## Searching crystals of space group R3 for a chosen band gap

We look for a crystal among 13 crystals of space group R3 with a band gap of 3.4 eV, to within 0.1 eV. Each candidate is calculated separately, using vdW-DF-cx in SIESTA. The crystal structures were relaxed beforehand with PBEsol, a different method from the one used for these values. We already have the mean atomic mass for all candidates, as listed here.

```
candidate   mean atomic mass (u)
Ti2GaCuSe6                    70
Si3Pb3N8                      58
Zn2GeSnO6                     42
FeCoBi2O6                     63
MnFeBi2O6                     62
FeRuBi2O6                     67
AlGaIn2O6                     42
Li2TaNbO6                     38
TiRu2BiO6                     55
Hf3Si3N8                      52
LaY3O6                        50
Ti2GaCuS6                     42
LiAgIr2O6                     60
```

The search is guided by a trend seen in earlier results for crystals of space group R3. Those with a higher mean atomic mass mostly have a smaller band gap.

The search begins with Ti2GaCuSe6, whose band gap is 0.0 eV. Too low, so we choose a lower mean atomic mass. The next candidate is Zn2GeSnO6 (42 u), which gives 1.4 eV. Since the value is too low, we pick Li2TaNbO6, whose mean atomic mass is lower at 38 u. The calculation gives 3.4 eV. Since this matches 3.4 eV within the tolerance, the search ends with this crystal.